Using GPAW with PBEsol, the search determines the pressure at which the lattice parameter a of KYS2 (R-3m) equals 3.94 Å, within a tolerance of 0.01 Å. Calculations are limited to a fixed set of settings, namely 0, 2, 4 and 6 GPa.

At 0 GPa, the starting point, the result is 3.99 Å.
The value obtained so far is too high. Because pressure usually shortens the lattice parameters, the search moves to 2 GPa, which gives 3.94 Å.
The result is within the tolerance, so the workflow accepts it and stops the search.